### Selecting from crystals that contain iridium by volume per atom

Which of 11 crystals that contain iridium has a volume per atom of 16.62 Å³, within 0.30 Å³? The volume per atom is calculated for one candidate at a time with r2SCAN-L in VASP 6.6.1.

The table below gives the known mean atomic mass for every candidate.

| candidate | structure | mean atomic mass (u) |
|---|---|---|
| MnCoIrGe | F-43m | 94.68 |
| NiIrSi2 | Pmc2_1 | 76.77 |
| In2Ir | P4/mmm | 140.62 |
| Ti3Ir | Pm-3n | 83.96 |
| Al3NiIrRu | P4mm | 72.15 |
| IrSn | P6/mmm | 155.47 |
| Al2Ir | antifluorite | 82.06 |
| Al3NiCuIr | P4mm | 65.90 |
| Ta3Ir | Pm-3n | 183.77 |
| Co2IrSn3 | Cmmm | 111.04 |
| Al3RhIr2 | P4/mmm | 94.72 |

Previous calculations on crystals that contain iridium show that a larger volume per atom is mostly found together with a higher mean atomic mass. The next candidate is chosen with this in mind.

The first result, for Ta3Ir, is 17.17 Å³. The value lies above the target. Moving to a lower mean atomic mass, the next choice is IrSn (mean atomic mass: 155.47 u), with the result 20.20 Å³. Against expectation, IrSn gives a value further from the target. Mean atomic mass evidently does not decide the outcome alone, and the search proceeds. Being too high, the last result points to a lower mean atomic mass. Co2IrSn3, with 111.04 u, is calculated next and gives 18.01 Å³. Drawing a straight line through the last two points gives a mean atomic mass of approximately 82.84 u. Among the candidates not yet calculated, Al2Ir (82.06 u) is nearest, and it gives 16.75 Å³. After four runs, Al2Ir is found to meet the target of 16.62 Å³, with 16.75 Å³.